We looked among 14 films with (100) faces for one whose ionisation energy came to 6.0 eV, within 0.1 eV, calculating one candidate after another with PBEsol in GPAW.

For each candidate, the band gap was known from previous calculations. These values are collected in the following table.

| candidate | crystal structure | film | band gap (eV) |
|---|---|---|---|
| ZnP2(100) | Pna2_1 | 18.4 Å | 1.330 |
| Al2InSbAs2(100) | Imm2 | 8.4 Å | 0.787 |
| BaCdAsF(100) | P4/nmm | 8.8 Å | 0.964 |
| BaSrHf2O6(100) | I-42m | 11.6 Å | 3.730 |
| Al2GaSb2As(100) | Imm2 | 8.5 Å | 0.796 |
| Al4GaSb5(100) | Imm2 | 8.7 Å | 0.647 |
| BaClF(100) | P4/nmm | 8.7 Å | 5.208 |
| MgZn2O3(100) | Cmc2_1 | 9.7 Å | 1.892 |
| ZnTl2GeSe4(100) | I-42m | 11.9 Å | 0.562 |
| LiSbBr2F2(100) | Pmn2_1 | 5.9 Å | 2.146 |
| Zn2SeS(100) | Pmn2_1 | 7.8 Å | 2.424 |
| AlIn2Sb3(100) | I-4m2 | 9.1 Å | 0.702 |
| ZnSb2O6(100) | P4_2/mnm | 7.0 Å | 1.608 |
| SiGe(100) | Iba2 | 6.8 Å, H-capped | 0.494 |

Earlier results for films with (100) faces showed that those with a larger band gap mostly had a higher ionisation energy, and this guided the choice.

The search began with SiGe(100), which gave 4.2 eV. Since the value was below the target, LiSbBr2F2(100) was tried next, with a larger band gap of 2.146 eV. The result was 5.7 eV. Joining the last two results with a straight line suggested a band gap near 2.476 eV. Zn2SeS(100), at 2.424 eV, was the nearest remaining choice and gave 6.0 eV. The match was close enough to 6.0 eV, and the search among the crystals ended with this one.